Selecting a crystal by its density of states near the Fermi level from among crystals of space group P3m1

Calculations with MS2 in VASP are used to identify which of 8 crystals of space group P3m1 has a density of states near the Fermi level of 0.43 states/eV per atom, to within 0.01 states/eV per atom. They are done one candidate at a time.

The table below lists the volume per atom of every candidate, taken from earlier calculations.

```json
[
  {"candidate": "Ge5Sn2Pb", "volume per atom (Å³)": 27.66},
  {"candidate": "ZrNbWC3", "volume per atom (Å³)": 11.34},
  {"candidate": "HfNbWC3", "volume per atom (Å³)": 11.15},
  {"candidate": "HfTaVN3", "volume per atom (Å³)": 10.23},
  {"candidate": "TiNbWC3", "volume per atom (Å³)": 10.50},
  {"candidate": "Al5NiCuPt2", "volume per atom (Å³)": 16.13},
  {"candidate": "HfTaNbN3", "volume per atom (Å³)": 10.94},
  {"candidate": "Ti2WCN2", "volume per atom (Å³)": 9.83}
]
```

Among crystals of space group P3m1, a larger volume per atom has mostly been found together with a lower density of states near the Fermi level in earlier results. The search makes use of this.

For HfNbWC3, taken first, the result is 0.34 states/eV per atom. Since the value lies below the target, Ti2WCN2 follows, with its smaller volume per atom of 9.83 Å³. It yields 0.43 states/eV per atom. With this value the target of 0.43 states/eV per atom is met within the tolerance, and this crystal is taken as the one sought.